This section determines the thickness of a film with (110) faces at which TiAl (P4/mmm) attains a mean nearest-neighbour distance of 2.725 Å, with a tolerance of 0.003 Å. All runs use r2SCAN in the unnamed plane-wave code. Calculations can be run only at the settings 4, 8, 12 and 16 Å.

Starting at 12 Å, we obtain 2.788 Å. This is too high. One run does not show which way to go, so a second run follows at 8 Å. It gives 2.773 Å. The last step went the right way but not far enough. The next run, further on at 4 Å, gives 2.726 Å. The tolerance is satisfied. The search therefore ends.